The aim is to find, among 9 crystals of space group Pnma, one with a band gap of 7.2 eV, within 0.2 eV. Candidates are calculated one after another with HSE06@PBE in GPAW 26.7.0. Relaxation of the structures was done earlier, using PBEsol.

For each candidate, the mean atomic mass is already available:

| candidate | mean atomic mass (u) |
|---|---|
| CdBiS2Cl | 84.2 |
| MgSO4 | 20.1 |
| MgHfO3 | 50.2 |
| KNaS | 31.4 |
| NaSbO3 | 38.5 |
| ZrO2 | 41.1 |
| SrSi2 | 47.9 |
| SiO2 | 20.0 |
| BiSbS3 | 85.4 |

Among crystals of space group Pnma, a higher mean atomic mass mostly goes with a smaller band gap, according to earlier results. The search uses this as a guide.

For a start, ZrO2 is taken. Its band gap is 6.2 eV.

Since the value is too low, KNaS is chosen next for its lower mean atomic mass, 31.4 u. It gives 3.7 eV.

The value for KNaS moved the wrong way. The rule of thumb based on the mean atomic mass is only a guide, and the search continues. Since the value is too low, SiO2 is chosen next for its lower mean atomic mass, 20.0 u. It gives 7.2 eV.

That settles it: this is the crystal that was looked for.